Finding the biaxial strain in the (001) plane that sets the mean nearest-neighbour distance of RbMg4ScAs4 (P2/m)

We wish to know the biaxial strain in the (001) plane at which the mean nearest-neighbour distance of RbMg4ScAs4 (P2/m) comes to 2.7215 Å, give or take 0.0010 Å. Calculations with PET-OMat-S, carried out in UPET, will settle the question. The calculations can be carried out only at the following settings: 0, +1, +2 and +3 %.

The opening run is made at 0 %, and it returns 2.7121 Å. Our value is too low at this stage. Since stretching a crystal usually moves its atoms apart, the next setting to try is +2 %, and it gives 2.7317 Å.

A linear estimate from the last two runs puts the target at roughly +1.0 %. The nearest setting we can use is +1 %, and there the result is 2.7217 Å. We are within the tolerance, so the search is complete.